# Finding the biaxial strain in the (0001) plane at which NbMo3SeS7 (P3m1) reaches a target in-plane stress

For NbMo3SeS7 (P3m1), the biaxial strain in the (0001) plane is sought at which the in-plane stress equals -2.6 GPa to within 0.3 GPa. The runs use PBE+D3(BJ) in GPAW. Calculations can be done at -1, -0.5, +0.5 and +1 % and at no other setting.

A first calculation at +1 % yields 2.6 GPa. It is known that more stretching needs more tensile stress. With the current value too high, the search continues at -0.5 %, which yields -1.3 GPa. A straight line through the last two runs reaches the target at about -1.00 %. The nearest setting available is -1 %, which gives -2.6 GPa. The result lies close enough to -2.6 GPa, so the search stops after three runs.